For 15 crystals of two elements, the band gap is computed one by one with HSE06 using VASP, until a value of 6.18 eV within 0.30 eV is found. The crystal structures were relaxed beforehand with PBE. The candidates are listed below together with their known mean atomic mass.

| candidate | structure | mean atomic mass (u) |
|---|---|---|
| Si9Ge5 | R3m | 43.99 |
| GeTe | R3m | 100.11 |
| HfO2 | P4_2/nmc | 70.16 |
| PbF2 | Pnma | 81.73 |
| TiO2 | Pa-3 | 26.62 |
| PdSe2 | Pa-3 | 88.12 |
| HfO2 | Pa-3 | 70.16 |
| Ta2O5 | I4/mmm | 63.13 |
| NbN | rock salt | 53.46 |
| In5Bi3 | R3m | 150.13 |
| SiO2 | P3_121 | 20.03 |
| Si2Sn | Imm2 | 58.29 |
| BAs | zinc blende | 42.87 |
| ZnF2 | P4_2/mnm | 34.46 |
| MnTe | rock salt | 91.27 |

For crystals of two elements, a smaller band gap has mostly been found together with a higher mean atomic mass in earlier results, and candidates are chosen on this basis.

Starting with GeTe, the result is 0.83 eV.

Since the result is too low, a lower mean atomic mass is required. The candidate ZnF2 (34.46 u) gives 5.92 eV.

The search is ended here, since this crystal is the one sought. It was found after two runs.